For CsBaSb4 (Pm), I'm looking for the biaxial strain in the (100) plane that gives an in-plane stress of -0.158 GPa ± 0.030 GPa, using PBE in VASP. The runs are limited to the following settings: -1, -0.5, +0.5 and +1 %.

At +1 % the result is 0.324 GPa. The value so far is too high. Since more stretching needs more tensile stress, the next run goes to -0.5 %, which gives -0.165 GPa. Good enough. The search ends here, after two runs in total.